# Biaxial strain in the (001) plane as a route to a target minimum direct gap in AlGaO3 (Cm)

The biaxial strain in the (001) plane is varied until the minimum direct gap of AlGaO3 (Cm) comes to 5.87 eV, within 0.02 eV. The runs use PBE0@PBE in GPAW 26.7.0. Before these calculations, the structures had been relaxed with PBEsol. A run can be set up at -0.75, 0, +0.75 and +1.5 %, but not at any other setting.

The search starts at +1.5 %. The result is 5.63 eV. The first result, from a setting at the edge of the range, falls short of the target. What is left lies on one side of that setting. The run with 0 % follows, and its result is 5.88 eV.

This is within the tolerance, and the search ends after two runs. Between the runs, the value would be exactly 5.87 eV at about +0.060 %, by interpolation.